**A search over the biaxial strain in the (10-10) plane for a chosen maximum atomic spin moment of NbCrSe2 (P-6m2)**

For NbCrSe2 (P-6m2), the goal is a maximum atomic spin moment of 3.380 μB within 0.008 μB, and PBEsol calculations in Quantum ESPRESSO 7.5 are used to find the biaxial strain in the (10-10) plane that achieves it. Runs were possible at -2, -1, 0 and +1 % and at no other settings, which limits the question to these points.

The first run, at 0 %, gives 3.438 μB. The result lies above the target, and with only one run the direction is unknown, so a second run follows at −2 %, giving 3.333 μB. Drawing a straight line through the last two results places the target near −1.1 %. The run at −1 %, the nearest possible setting, gives 3.383 μB. This lies within the tolerance, so the search ends here.